Target: a band gap of 2.6 eV (within 0.1 eV) among 10 crystals that contain hafnium. Candidates are calculated one at a time with PBE using PySCF. All crystal structures are those relaxed with PBEsol before the present runs. For every candidate the mean atomic mass is available beforehand:

```
candidate,mean atomic mass (u)
Sr2ZrHfO6 (P4/mmm),54.09
Hf2ZnSi (P4/mmm),112.61
ZrHfN2 (P-6m2),74.43
Sr4ZrHf2TiO12 (P4/m),51.93
Hf2Ag (I4/mmm),154.95
HfNb (R-3m),135.70
SrHf2PbSe6 (Amm2),112.56
Zr3HfSi4Ge4 (C222),71.25
HfSiC2 (Cm),57.65
BaSrHfPbO6 (F-43m),70.66
```

Within crystals that contain hafnium, earlier data link a higher mean atomic mass with a smaller band gap in most cases. This guides the choice, and the rule is not applied beyond crystals that contain hafnium.

First candidate: ZrHfN2, giving 0.0 eV. Below target, so a lower mean atomic mass is needed. Sr4ZrHf2TiO12, at 51.93 u, gives 2.8 eV. Drawing a straight line through the last two results gives a mean atomic mass near 53.54 u. Sr2ZrHfO6, with 54.09 u, is the closest left and gives 3.5 eV. Sr2ZrHfO6 goes against the expected trend and lands further from the target. The mean atomic mass alone does not decide, and the search goes on. The next candidate, BaSrHfPbO6, has a higher mean atomic mass of 70.66 u and gives 2.6 eV. This crystal is the one sought, and the search ends after four runs.